For TiCrCo4 (F-43m), the question is at which biaxial strain in the (001) plane the density reaches 7.749 g/cm³, within 0.008 g/cm³. Calculations with MACE-MPA-0 in MACE answer it one run at a time. It helps to keep in mind that the calculations cover just -2.25, -1.5, -0.75 and 0 %, and nothing beyond these settings.

At 0 %, the starting point, the result is 7.587 g/cm³.

The value so far is too low. Since stretching a crystal usually lowers its density, the next setting to try is -0.75 %, on the side this points to. It gives 7.642 g/cm³.

Drawing a straight line through the two most recent results points to about -2.21 %. We take the closest setting, -2.25 %, and get 7.750 g/cm³.

With this, the target of 7.749 g/cm³ is met within the tolerance, and no further runs are needed.